### Adjusting the work function of Mo2TeSe2S (single layer) by varying the biaxial strain in its plane

A search was made for the biaxial strain in its plane at which the work function of Mo2TeSe2S (single layer) equals 4.995 eV to within 0.010 eV, using PBE as implemented in the unnamed plane-wave code. Calculations are available only at 0, +0.75, +1.5 and +3 %, so the search is confined to these settings.

At +3 %, the initial run yields 5.140 eV. With the first run placed at one end of the range of settings and its result too high, the remaining candidates all lay on one side, and the following run, at +0.75 %, gave 4.990 eV. This is close enough to the target of 4.995 eV, and the search ended after two runs. The runs suggest, on interpolation, that exactly 4.995 eV is reached at about +0.825 %.